The aim is to find, among 11 films with (110) faces that contain oxygen, a crystal whose minimum direct gap comes to 1.747 eV within 0.100 eV. The minimum direct gap of one candidate at a time is calculated with r2SCAN in the unnamed code.

The table below shows the mean nearest-neighbour distance of every candidate, as known from earlier calculations.

```
candidate      crystal structure    film  mean nearest-neighbour distance (Å)
HfSiO4(110)             I4_1/amd   9.4 Å                                 1.71
ThSiO4(110)             I4_1/amd  12.6 Å                                 1.76
Ca2Ge3O8(110)               C2/m  10.3 Å                                 1.88
Sr2SnO4(110)                Cmce  10.4 Å                                 2.14
MgZnO2(110)               P4/mmm  12.7 Å                                 2.11
LuVO4(110)              I4_1/amd  10.0 Å                                 1.79
Bi2SeO6(110)                Ccce   8.0 Å                                 1.89
K2O(110)            antifluorite   6.7 Å                                 2.68
Ba2Sn3O8(110)               C2/m   5.7 Å                                 2.11
AlWO4(110)                  C2/m  14.5 Å                                 1.87
YPO4(110)               I4_1/amd   7.3 Å                                 1.67
```

Earlier results for films with (110) faces that contain oxygen show that those with a larger mean nearest-neighbour distance mostly have a smaller minimum direct gap, and this guided the choice of candidates.

1. The first candidate is ThSiO4(110), which gives 4.792 eV.
2. To bring the value down, the search turns to Sr2SnO4(110), which has a larger mean nearest-neighbour distance of 2.14 Å. Its result is 2.840 eV.
3. The result is too high. A crystal with a larger mean nearest-neighbour distance is chosen next, namely K2O(110), with 2.68 Å, and the calculation gives 1.420 eV.

The search ended after three runs without a match. Taken together, the results so far and the rule that guided the search point to a crystal with a mean nearest-neighbour distance between 2.14 Å and 2.68 Å, but none of the untried candidates falls in that range. The closest result was that of K2O(110), at 1.420 eV.